The gap between filled and empty levels of AlAs (zinc blende) is to reach 1.340 eV, within 0.040 eV, by choice of the share of As replaced by Bi. Runs use PBEsol in the unnamed code. The settings open to calculation are 0, 3.7, 6.25 and 12.5 %, and no others.

First run at 12.5 %: 0.609 eV. Because the first run, at the end of the range, already came out too low, the search moves to the remaining side and continues with 6.25 %: 1.042 eV.

The last two runs, joined by a straight line, put the target at about 1.9 %. The run at 3.7 %, nearest available, gives 1.190 eV. A linear estimate through the last two results gives about 1.1 %. Nearest available is 0 %: 1.344 eV. This is within the tolerance. The search is complete after four runs.